**Finding a crystal with a given minimum direct gap among crystals that contain silver**

Here we search for a minimum direct gap of 2.12 eV, within 0.04 eV, among 10 crystals that contain silver. Candidates are calculated one at a time with GFN1-xTB in tblite. We start from the volume per atom of each candidate, which earlier calculations provide. The values are collected below.

```
candidate    structure  volume per atom (Å³)
CuAg3Br4          R-3m                23.710
Ag5I4F          I4/mmm                28.067
Ag2IBr            C2/m                27.059
Ag2BrCl           P3m1                29.633
CuAgBr2           P3m1                27.705
CuAgHgI4          P222                36.300
AgI        zinc blende                35.967
NaAg4I5           C2/m                29.204
MgAg6Cl8         Fm-3m                22.173
Ag2BrCl           Imma                23.456
```

For crystals that contain silver, a larger volume per atom mostly goes with a larger minimum direct gap, according to earlier results. This helps us decide which candidate to try. For CuAgHgI4, our first candidate, the calculation gives 2.94 eV. Since we are above the target, we move to a smaller volume per atom and try Ag5I4F, with a volume per atom of 28.067 Å³. This gives 1.65 eV. From a linear estimate based on the last two runs, the target should lie at a volume per atom near 31.067 Å³. The closest candidate left is Ag2BrCl (P3m1), with 29.633 Å³. Its result is 2.49 eV. Fitting a straight line through the last two results, the target lies near a volume per atom of 28.943 Å³. So we try NaAg4I5, with a volume per atom of 29.204 Å³, and obtain 2.14 eV. The result is within the tolerance, and this crystal is the one the search was after.